The aim of this numerical experiment is to find, among 13 crystals of space group Cmcm, one whose linear thermal expansion coefficient at 300 K is 20 ×10⁻⁶/K within 1 ×10⁻⁶/K. The linear thermal expansion coefficient at 300 K is calculated with PBEsol in VASP 6.6.1, one candidate at a time.

The starting point is the formation energy of the candidates, taken from earlier calculations and given in the following table.

```
candidate  formation energy (eV/atom)
SrCaZnN2                        −0.71
BaPd                            −0.51
NbSi                            −0.65
TiAl2                           −0.35
SrPd                            −0.54
CaSO4                           −2.34
Al2Cu                           −0.06
SrSi                            −0.51
CdSO4                           −1.45
ScVO4                           −2.96
YSi                             −0.93
CaSi                            −0.58
CaSn                            −0.71
```

In earlier results for crystals of space group Cmcm, those with a higher formation energy have mostly shown a larger linear thermal expansion coefficient at 300 K too, and the selection of candidates relies on this. For CaSi, with which the search opens, the result is 13 ×10⁻⁶/K. To raise the value toward the target, a crystal with a higher formation energy is chosen next: Al2Cu, at −0.06 eV/atom, which gives 20 ×10⁻⁶/K. That agrees with the target of 20 ×10⁻⁶/K closely enough, so this is the crystal in question, and the search stops.